The aim is to find, among 12 crystals of space group P-43m, one with a band gap of 0.863 eV within 0.050 eV. Candidates are calculated one by one using PBE+D4 in CP2K 2026.2.

The volume per atom of each candidate is known from earlier calculations and is listed below.

| candidate | volume per atom (Å³) |
|---|---|
| Cd4SeS3 | 26.392 |
| Cd4Se3S | 28.117 |
| Ga4AsP3 | 20.848 |
| B4Sb3P | 16.067 |
| Al3GaP4 | 20.251 |
| Zn4Se3O | 19.784 |
| Hg4Te3Se | 34.154 |
| Zn4S3O | 17.508 |
| Hg4TeSe3 | 31.200 |
| AlGa3Sb4 | 28.939 |
| Zn4Te3O | 23.612 |
| B4SbP3 | 12.822 |

Among crystals of space group P-43m, a larger volume per atom has mostly gone with a smaller band gap in earlier results. The search uses this to decide which candidate to try.

1. The search starts with Zn4S3O. Its band gap comes out at 1.079 eV.
2. As the value exceeds the target, a crystal with a larger volume per atom is chosen next. This is Al3GaP4, at 20.251 Å³, and the result is 1.672 eV.
3. The result for Al3GaP4 moved away from the target, contrary to the rule of thumb, so the volume per atom does not determine the outcome on its own. The search continues. Since the value is too high, AlGa3Sb4 is tried next because of its larger volume per atom of 28.939 Å³. Its result is 0.336 eV.
4. The last two results, joined by a straight line, indicate a volume per atom of around 25.512 Å³. The closest candidate still available is Cd4SeS3 (26.392 Å³). Its result is 0.887 eV.

That matches the target within the tolerance, and the search stops.